Among 13 crystals of two elements, a crystal with a minimum direct gap of 3.360 eV, within 0.200 eV, is sought. Candidates are calculated one after the other with WC in ABINIT 10.8.3. All calculations were performed on structures previously relaxed with PBEsol.

The table below lists the known mean atomic mass of each candidate.

| candidate | structure | mean atomic mass (u) |
|---|---|---|
| Ta2O5 | I4/mmm | 63.13 |
| Ga2O3 | R-3c | 37.49 |
| BaTe | rock salt | 132.47 |
| In2O3 | R-3c | 55.53 |
| Lu2O3 | R-3c | 79.59 |
| Y2O3 | R-3c | 45.16 |
| SiC | zinc blende | 20.05 |
| SiC | wurtzite | 20.05 |
| SiO2 | P1 | 20.03 |
| SiO2 | Fd-3m | 20.03 |
| LiF | rock salt | 12.97 |
| Al4C3 | R-3m | 20.57 |
| GeO2 | P3_221 | 34.88 |

The selection is guided by a trend seen in earlier results for crystals of two elements: where the mean atomic mass is higher, the minimum direct gap is mostly smaller.

1. A first calculation was made for Ga2O3, giving 2.906 eV.
2. To bring the result up, a candidate with a lower mean atomic mass is needed. The next calculation is for GeO2, with a mean atomic mass of 34.88 u, and gives 3.446 eV.

The result matches the target, 3.360 eV, and this crystal is accepted. The search is completed after two runs.